**The biaxial strain in the (0001) plane at which PbSb2O6 (P-31m) reaches the wanted minimum direct gap**

To find the biaxial strain in the (0001) plane at which PbSb2O6 (P-31m) has a minimum direct gap of 2.085 eV (within 0.020 eV), I did a series of PBEsol runs with CP2K. The set-up only allows runs at -1, 0, +1 and +2 %, so I can't check any intermediate values.

To begin with I did a run at −1 % and got 2.327 eV. The first run used a setting at one end of the range, and its result was too high. That leaves only the settings on one side, so I tried +1 % next, which gave 2.079 eV. That falls within the tolerance, so no further runs were needed.